At which pressure does the mean nearest-neighbour distance of BAs (zinc blende) come to 2.039 Å, within 0.002 Å? Calculations with GFN1-xTB in tblite are used to answer this. Runs are possible at 0, 2.5, 5, 7.5 and 10 GPa only, so the answer has to be one of these settings.

The first run, at 2.5 GPa, gives 2.029 Å.
The value so far is too low. Since pressure usually brings the atoms closer together, the next setting is 0 GPa, which gives 2.039 Å.
With this value inside the tolerance, the search stops after two runs.